The aim is to find the strain along [0001] under uniaxial stress that brings the density of ZnCdSn2O6 (R3) to 6.68 g/cm³ within 0.01 g/cm³, using MACE-MPA-0 calculations performed in MACE 0.3.16. The available runs are restricted to the settings 0, +0.75, +1.5 and +2.25 %.

Starting at 0 %, the calculation returns 6.71 g/cm³.

The last value was too high. Because stretching a crystal usually lowers its density, the search continued at +1.5 %, where the value is 6.65 g/cm³.

A linear estimate from the last two runs places the target near +0.75 %. The closest setting available, +0.75 %, yields 6.68 g/cm³.

This meets the target within the tolerance, and the search is concluded.